The pressure at which the lattice parameter c of Ti4CdP4S (I4/mmm) reaches 4.9188 Å, within 0.0070 Å, is sought by calculations with PBEsol in VASP 6.6.1. The available settings are limited to 0, 4, 8 and 16 GPa.

The search is started at 0 GPa, where 4.9587 Å is obtained. Because pressure usually shortens the lattice parameters, and the value so far is too high, the search was moved to 8 GPa. A value of 4.8853 Å was found. By linear estimate, the target should be reached at about 4.3 GPa. The next run is therefore made at 4 GPa, which gives 4.9218 Å. This lies within the tolerance of the target, and the search is stopped here.